The band gap of SrCu2O2 (I4_1/amd) depends on the biaxial strain in the (110) plane. We look for the setting that gives 3.19 eV, within 0.01 eV. Each run uses HSE06 in VASP. Our data set gives results at 0, +0.5, +1 and +1.5 % only.

We begin with 0 %. This gives 3.27 eV. The first run used a setting at one end of the range and gave a value that is too high. Only settings on one side remain. The next run therefore uses +1 %, which gives 3.19 eV. This meets the target of 3.19 eV. The search ends.